**Tuning the lattice parameter c of MgZrTiO5 (Cmc2_1) through the pressure**

At which pressure does the lattice parameter c of MgZrTiO5 (Cmc2_1) reach 9.96 Å, to within 0.01 Å? Calculations with PBEsol in the unnamed plane-wave code answer the question. The available runs cover 0, 2, 4 and 8 GPa and nothing in between.

At 4 GPa, the first calculation yields 10.06 Å.

The value so far is too high. Since pressure usually shortens the lattice parameters, the next setting to try is 8 GPa, which gives 9.96 Å.

The value meets the target of 9.96 Å within the tolerance. The search is complete after two runs.